This search covers 15 cadmium-doped crystals. It looks for a change in volume per atom of 3.722 %, within 0.100 %. Each run is an r2SCAN+D3(BJ) calculation in the unnamed plane-wave code for a single candidate.

Known values of the distance to the site's neighbours from earlier calculations are listed for all candidates.

| candidate | crystal structure | defect | mean distance to neighbours (Å) |
|---|---|---|---|
| ZnWO4 | P2/c | Cd-doped, cell of 24 atoms | 2.23 |
| ZnGa2S4 | P-42m | Cd-doped, cell of 28 atoms | 2.49 |
| TiSe2 | CdI2 type | Cd-doped, cell of 27 atoms | 2.73 |
| ZnSnAs2 | I-42d | Cd-doped, cell of 32 atoms | 2.60 |
| Al8Se5S3 | P3m1 | Cd-doped, cell of 48 atoms | 2.61 |
| La3Au3Bi4 | I-43d | Cd-doped, cell of 40 atoms | 3.10 |
| Ga2S3 | P6_1 | Cd-doped, cell of 30 atoms | 2.52 |
| ThAl2Au2 | P4/nmm | Cd-doped, cell of 30 atoms | 2.65 |
| GaInAs2 | R3m | Cd-doped, cell of 28 atoms | 2.63 |
| Zn2In2S5 | R3m | Cd-doped, cell of 36 atoms | 2.50 |
| Al3Ru2 | I4/mmm | Cd-doped, cell of 45 atoms | 2.80 |
| ScGaCu2O4 | P-3m1 | Cd-doped, cell of 32 atoms | 2.23 |
| SiC | P6_3mc | Cd-doped, cell of 48 atoms | 2.16 |
| AgSe | zinc blende | Cd-doped, cell of 32 atoms | 2.63 |
| ZnCu2SiS4 | Pmn2_1 | Cd-doped, cell of 32 atoms | 2.51 |

The choice of candidates relies on earlier results for cadmium-doped crystals. There, the change in volume per atom mostly falls as the distance to the site's neighbours rises. Those with a larger distance to the site's neighbours mostly have a smaller change in volume per atom.

Cd-doped ThAl2Au2 is calculated first. It gives 0.826 %. Since the value is too low, Cd-doped ZnWO4 follows. Its distance to the site's neighbours of 2.23 Å is smaller. The calculation gives 3.679 %. The calculation for Cd-doped ZnWO4 gives 3.679 %. The target is met after two runs.